Target: a lattice parameter b of 3.25 Å for GaCd4CuO6 (P2/m), with a tolerance of 0.01 Å. We vary the pressure and calculate each case with PBEsol in VASP. The settings we can actually compute are 0, 1.5, 3, 4.5 and 6 GPa, and no others.

At 0 GPa the result is 3.28 Å.

So far the result is too high. The physics helps here: pressure usually shortens the lattice parameters. Following that, we run 1.5 GPa and obtain 3.25 Å. That is inside the tolerance. No further runs are needed.